To find a crystal among 13 crystals of space group Cmcm whose mean nearest-neighbour distance equals 2.4731 Å within 0.0500 Å, we calculated the mean nearest-neighbour distance candidate by candidate using PET-OMat-S in UPET.

As a guide to the search, the table below lists the mean atomic mass of each candidate, which is already known.

```json
[
  {"candidate": "NaHg", "mean atomic mass (u)": 111.79},
  {"candidate": "ZrSbH3", "mean atomic mass (u)": 43.20},
  {"candidate": "Fe2CoNi", "mean atomic mass (u)": 57.33},
  {"candidate": "Au2SiP2", "mean atomic mass (u)": 96.79},
  {"candidate": "ScZnPd", "mean atomic mass (u)": 72.25},
  {"candidate": "MgSiO3", "mean atomic mass (u)": 20.08},
  {"candidate": "TlI", "mean atomic mass (u)": 165.64},
  {"candidate": "PbZrO3", "mean atomic mass (u)": 69.28},
  {"candidate": "SrBiClO2", "mean atomic mass (u)": 72.81},
  {"candidate": "VB", "mean atomic mass (u)": 30.88},
  {"candidate": "Hf2Ag", "mean atomic mass (u)": 154.95},
  {"candidate": "MgMn2Se3", "mean atomic mass (u)": 61.85},
  {"candidate": "MgZn2", "mean atomic mass (u)": 51.69}
]
```

For crystals of space group Cmcm, a higher mean atomic mass has mostly been found alongside a larger mean nearest-neighbour distance in earlier results, which informed the order in which candidates were examined. The search started with VB, whose mean nearest-neighbour distance comes out as 2.0151 Å. This is below the target, so we turned to a crystal with a higher mean atomic mass, namely SrBiClO2 (72.81 u), which gives 2.4976 Å. This crystal is therefore the one sought, and the search ended after two runs.